The question was at which biaxial strain in the (11-20) plane the mean nearest-neighbour distance of Ti2Pt3Se10 (P-3m1) came to 2.5202 Å, within 0.0008 Å. This was answered by PBE+D3(BJ) calculations in VASP. Settings available for the runs: -1.5, -1, -0.5 and 0 %. Nothing in between could be run.

First run at -0.5 %: 2.5303 Å. Since the value was too high and stretching a crystal usually moves its atoms apart, the setting was moved to -1 %. That run gave 2.5252 Å. A linear estimate placed the target at about -1.49 %. The run was made at -1.5 % instead, as the nearest possible setting, and gave 2.5200 Å. This result was close enough to the target of 2.5202 Å, within the tolerance, and the search was finished.

Each run described above is listed here in the order it was done.

```
strain (%),mean nearest-neighbour distance (Å)
-0.5,2.5303
-1,2.5252
-1.5,2.5200
```